## Searching among crystals of space group P-31m for a given minimum direct gap

The question was which of 11 crystals of space group P-31m would reach a minimum direct gap of 0.61 eV, to within 0.08 eV. To answer it, the minimum direct gap was calculated for one candidate after another with rev-vdW-DF2, using VASP. The table below gives the mean atomic mass of every candidate, which was known before the search.

```
candidate  mean atomic mass (u)
Hf2TiS6                   66.36
Zr2PtS6                   63.32
InGeTe3                  114.05
ZrGeCl6                   47.07
AlSnTe3                  105.70
InSiTe3                  105.14
ScSiTe3                   91.17
TiPt2S6                   70.04
CaSb2O6                   42.18
AlGeTe3                   96.48
ZrSnCl6                   52.83
```

The choice was guided by earlier results for crystals of space group P-31m, in which a higher mean atomic mass was mostly found together with a smaller minimum direct gap. The first candidate was Hf2TiS6, with a calculated minimum direct gap of 0.99 eV. Since the result was above the target, I moved to a higher mean atomic mass and took TiPt2S6 (70.04 u). This gave 0.70 eV. This was too high, so a crystal with a higher mean atomic mass was chosen next: ScSiTe3, whose mean atomic mass was 91.17 u. It gave 0.86 eV. The result for ScSiTe3 moved away from the target, against the rule of thumb, which showed that the mean atomic mass was not all that mattered. The search continued. Because the result was too high, the search turned to a higher mean atomic mass. AlGeTe3, with a mean atomic mass of 96.48 u, gave 0.98 eV. The result for AlGeTe3 did not follow the rule of thumb and moved away from the target. Other factors besides the mean atomic mass must have played a part, and the search went on. To bring the value down, a candidate with a higher mean atomic mass was needed. The choice was AlSnTe3, at 105.70 u, and its result was 0.57 eV. This matched the target of 0.61 eV, and the search was stopped.